The target is a band gap of 3.80 eV ± 0.03 eV for LaAlO3 (I4/mcm). The strain along [001] under uniaxial stress is varied and each setting is evaluated with PBE in VASP. Calculations are available only at the following settings: -3, -1.5, 0, +1.5 and +3 %.

An initial run at −1.5 % gives 3.72 eV.
The value falls short of the target, and the direction of change is not yet known. A run at −3 % gives 3.81 eV.
This agrees with the target within the tolerance. The search ends after two runs.